**Screening films that contain oxygen for a wanted ionisation energy**

This search covers 11 films that contain oxygen and looks for an ionisation energy of 8.5 eV within 0.1 eV, using WC as implemented in GPAW for one candidate after another. Keep in mind that the geometries were taken from a PBEsol relaxation done beforehand. Before starting, it helps to have the band gap of each candidate at hand. These values come from earlier calculations:

```
candidate       crystal structure                     film  band gap (eV)
YNbO4(001)                   P2/c                    7.9 Å          3.550
BaSnPbO4(001)                   –  13 Å, Pb at the surface          2.332
HfGeO4(100)                 I-4m2                    7.7 Å          2.746
LiGaO2(11-20)                R-3m                    8.7 Å          2.632
Na3PS3O(001)                    –   14 Å, O at the surface          2.404
SiO2(100)                  rutile                   10.5 Å          4.625
Zr3Sn2O10(110)                  –   7 Å, Sn at the surface          2.615
KBrO3(11-20)                  R3m                   11.8 Å          3.998
HfTiO4(100)                  Pmma                    3.9 Å          2.680
AgAsO2(001)                    C2                   12.6 Å          2.238
HfO2(010)                  P2_1/c                   10.3 Å          1.923
```

Among films that contain oxygen, a larger band gap mostly goes with a higher ionisation energy, according to earlier results. This tells us where to look first.

We begin with Zr3Sn2O10(110) and obtain 6.9 eV. Below target, so we go to YNbO4(001), whose band gap is larger at 3.550 eV. Result: 7.2 eV. Since we fell short, we look for a larger band gap. SiO2(100), at 4.625 eV, gives 8.5 eV. That is close enough to 8.5 eV, and this crystal is the one we were after.